## Which pressure gives La2BeSb2Te (P-6m2) the wanted band gap

This search finds the pressure that gives La2BeSb2Te (P-6m2) a band gap of 1.11 eV, within 0.03 eV. Each run is an HSE06@PBE calculation in GPAW. All calculations use structures previously relaxed with r2SCAN. Calculations are available only at 0, 1.5, 3 and 6 GPa.

The search starts at 6 GPa, which gives 0.71 eV.

Starting from an end of the range gave a value that was too low. All remaining settings lie on one side, and 1.5 GPa is next. The result is 1.12 eV.

This matches the target within the tolerance. The search ends here, after two runs.